**Searching crystals of four elements for a target density**

Using HSE06 in the unnamed plane-wave code, we work through 14 crystals of four elements, one at a time, in search of a density of 8.60 g/cm³ within 0.30 g/cm³. Each candidate comes with a known mean atomic mass, collected in the table below.

\begin{tabular}{lr}
\hline
candidate & mean atomic mass (u) \\
\hline
ZrNb2VN4 (P3m1) & 48 \\
Sr2ZnWO6 (I4/m) & 52 \\
TaNbCN (R3m) & 75 \\
AgCSN (R3m) & 41 \\
Ga3BP3N (Cm) & 41 \\
Mg2Zr3TiO10 (Cm) & 33 \\
AlGaAg2O4 (R-3m) & 47 \\
AlGa3Bi3N (Pmm2) & 110 \\
SrMoTeO6 (P312) & 45 \\
Hf2Nb2CN3 (P4mm) & 75 \\
TaNbMo2As8 (Pm) & 89 \\
InCu2BSe4 (I-4) & 71 \\
TiNb2WC4 (P3m1) & 58 \\
Ti3Nb3SiGe2 (P-62m) & 66 \\
\hline
\end{tabular}

For crystals of four elements, earlier results link a higher mean atomic mass to a mostly higher density, and the search relies on this link.

We calculate InCu2BSe4 first and obtain 5.67 g/cm³. The value falls short of the target, so we move to TaNbMo2As8, whose mean atomic mass of 89 u is higher. It gives 8.58 g/cm³. The result matches the target within the tolerance, which identifies this crystal as the one sought.